# Tuning the volume per atom of AlGa2N3 (Immm) by strain along [100] under uniaxial stress

This brief looks for the strain along [100] under uniaxial stress at which AlGa2N3 (Immm) has a volume per atom of 8.862 Å³, to within 0.007 Å³. The calculations use PET-MAD-S 1.6 and are run with UPET. For reference, the available settings are -3, -2, -1 and 0 %, and no others.

At 0 %, the first calculation yields 8.964 Å³.

It is known that stretching a crystal usually gives it more volume. With the current value too high, the next setting to try is -1 %, which yields 8.915 Å³.

The last two points define a straight line that meets the target at about -2.1 %. At -2 %, the closest available setting, the value is 8.866 Å³.

This lies within the tolerance, so the search ends after three runs.